Finding the strain along [001] under uniaxial stress at which GaAlN2 (P4/mmm) has the desired minimum optical phonon frequency

At what strain along [001] under uniaxial stress does the minimum optical phonon frequency of GaAlN2 (P4/mmm) reach 227.1 cm⁻¹, within 0.9 cm⁻¹? This is determined by calculations with r2SCAN in VASP. The available settings are limited to -3, -2, -1 and 0 %, and no runs can be made at other values.

The initial run at 0 % gives a value of 237.2 cm⁻¹.

The first value, obtained at the extreme setting, exceeds the target. Only one side is left open, and the next run, with −1 %, gives 233.6 cm⁻¹.

By a linear estimate from the last two runs, the target lies near −2.8 %. The closest available setting, −3 %, gives 218.6 cm⁻¹.

A straight line through the last two runs reaches the target at about −1.9 %. The nearest setting available is −2 %, which gives 227.6 cm⁻¹.

This is within the tolerance, and the search ends here.